The task is to determine the biaxial strain in the plane normal to [111] that brings the energy above the undeformed crystal of BP (zinc blende) to 2.7 meV/atom within 0.7 meV/atom. All runs use r2SCAN in the unnamed plane-wave code. Calculations can be carried out for +0.42, +0.83, +1.25, +1.67 and +2.08 % only, and at no other setting.

The first run, at +0.42 %, gives 0.6 meV/atom. Value so far: too low. Known behaviour: the energy rises as the crystal is deformed further. Next setting: +0.83 %, result 2.3 meV/atom. The result meets the target of 2.7 meV/atom within tolerance. The search ends after two runs.